The goal is to find, among 11 films that contain tungsten, one with a surface energy of 4.41 J/m² ± 0.08 J/m². Each candidate is calculated with PBEsol in VASP.

The table lists the mean nearest-neighbour distance of each candidate, taken from earlier calculations.

| candidate | crystal structure | film | mean nearest-neighbour distance (Å) |
|---|---|---|---|
| WB2(10-10) | P6_3/mmc | 5.0 Å | 1.8188 |
| W3Si5Ge(010) | Cm | 6.8 Å | 2.5288 |
| W2Mo3(010) | Fmmm | 8.9 Å | 2.6519 |
| W2Mo(001) | I4/mmm | 18.9 Å | 2.6857 |
| WN(11-20) | WC type | 8.5 Å | 2.1226 |
| Rb2WCl6(111) | Fm-3m | 17.0 Å | 2.6011 |
| W2MoSi6(110) | I4/mmm | 4.5 Å | 2.5213 |
| TiW2(001) | Fmmm | 6.7 Å | 2.6778 |
| WMoN2(11-20) | P-6m2 | 4.3 Å | 2.0724 |
| Ta2WMo(010) | Immm | 4.6 Å | 2.6496 |
| WSbP(010) | Cmc2_1 | 12.1 Å | 2.4675 |

Previous results for films that contain tungsten show mean nearest-neighbour distance and surface energy rising together in most cases, with a larger mean nearest-neighbour distance usually paired with a higher surface energy. This guides the selection.

For WMoN2(11-20), the first candidate, the calculated surface energy is 2.33 J/m². The result is below the target. We move to a larger mean nearest-neighbour distance and try Rb2WCl6(111) (2.6011 Å), which gives 0.08 J/m². For Rb2WCl6(111), the result moved the wrong way. The mean nearest-neighbour distance is evidently not the only factor. Since the value is too low, we choose W2Mo(001), whose mean nearest-neighbour distance is larger at 2.6857 Å. The result is 4.37 J/m². With this result, the sought crystal is found and the search is complete.